This search looks for the biaxial strain in the (001) plane that gives V4Pd5Pt3 (C2) a mean nearest-neighbour distance of 2.621 Å, with a tolerance of 0.002 Å. All runs use r2SCAN in VASP 6.6.1. Runs are available only at 0, +1.5, +3 and +4.5 %.

The search starts at 0 %, which gives 2.661 Å. The starting setting lay at the limit of the range, and its value exceeded the target. All remaining candidates lay on one side of it. +1.5 % was tried next and gave 2.656 Å. Continuing in the same direction, the next run at +3 % gives 2.639 Å. A linear estimate from the last two results puts the target near +4.6 %. The closest setting is +4.5 %, which gives 2.622 Å. This meets the target of 2.621 Å within the tolerance, and the search stops after four runs.